# Setting the density of TaVO5 (P2/m): a search over pressure

At which pressure does the density of TaVO5 (P2/m) reach 6.5 g/cm³, within 0.1 g/cm³? This is answered with PBEsol calculations in VASP 6.6.1. The available settings are limited to 0, 5, 10 and 15 GPa.

At 5 GPa the result is 6.3 g/cm³.

The value is too low. Since pressure raises the density, the next setting is 15 GPa, which gives 6.7 g/cm³.

From a straight line through the two latest results, the target is expected near 10.0 GPa. At 10 GPa, the nearest setting available, the result is 6.5 g/cm³.

The run at 10 GPa meets the target of 6.5 g/cm³ with 6.5 g/cm³, after three runs.